Which of the crystals of space group P4/mmm has the wanted Debye temperature

From 13 crystals of space group P4/mmm, find one with a Debye temperature of 486.08 K, to within 9.00 K. Candidates are calculated singly with SevenNet-0 in SevenNet 0.13.0.

From earlier calculations, the candidates have the mean nearest-neighbour distances shown in the table.

| candidate | mean nearest-neighbour distance (Å) |
|---|---|
| Pb2SeS | 3.06 |
| Fe5Ni2Pt3 | 2.59 |
| Ba2ZrSnO6 | 2.27 |
| HfVB2 | 2.31 |
| TiAl | 2.83 |
| Sr2RuPbO6 | 2.20 |
| Sr2TiNbO6 | 2.17 |
| Ba2LiScO4 | 2.16 |
| SrSn2PbO6 | 2.23 |
| Ba2TiRuO6 | 2.18 |
| Sr3Hf2NbO9 | 2.23 |
| K2NbVO6 | 2.11 |
| TaMoC2 | 2.21 |

Earlier results for crystals of space group P4/mmm show that those with a larger mean nearest-neighbour distance mostly have a lower Debye temperature. This guides the choice of the next candidate. First comes Pb2SeS. Its Debye temperature is 180.95 K. That is too low, so a crystal with a smaller mean nearest-neighbour distance comes next: HfVB2, with a mean nearest-neighbour distance of 2.31 Å. It gives 485.10 K. Since this result meets the target within the tolerance, this crystal is the answer.